### HfSeS (P3m1): adjusting biaxial strain in the (0001) plane to reach a chosen mean nearest-neighbour distance

We look for the biaxial strain in the (0001) plane that gives HfSeS (P3m1) a mean nearest-neighbour distance of 2.5912 Å, to within 0.0006 Å, using rev-vdW-DF2 in CP2K. The setup allows runs at -0.5, 0, +0.5 and +1 % and at no other settings.

At 0 % the calculation returns 2.5826 Å.

The value so far is too low. Since stretching a crystal usually moves its atoms apart, the next run moves to +0.5 %, which gives 2.5867 Å.

From the last two runs a straight line gives roughly +1.05 %. We take +1 % as the nearest setting. Result: 2.5909 Å.

That lies close enough to 2.5912 Å, and the search ends after three runs.